### Finding the biaxial strain in the (110) plane that gives HfSi2SnO8 (I-4m2) a set volume per atom

At which biaxial strain in the (110) plane does the volume per atom of HfSi2SnO8 (I-4m2) come to 11.084 Å³? We accept results within 0.010 Å³. The calculations use MACE-MPA-0 in MACE 0.3.16. The runs are limited to 0, +1, +2 and +3 %.

We begin with a run at 0 %. It gives 10.989 Å³.

It is known that stretching a crystal usually gives it more volume. The current value is too low, so the next setting was +1 %. This run gave 11.079 Å³.

This result is within the tolerance. The search took two runs in total.